Calculations with PBEsol in the unnamed plane-wave code are used to find the share of Th replaced by Hf that brings the lattice parameter c of ThPd3 (P6_3/mmc) to 9.4863 Å, within 0.0300 Å. Calculations can be done at 0, 25, 50, 75 and 100 % and at no other setting.

The search begins at 75 %, with a result of 9.3286 Å. With the value too low and the direction unknown after one run, the next run is at 50 %. It yields 9.4922 Å. With this value the target of 9.4863 Å is met, and no further run is needed.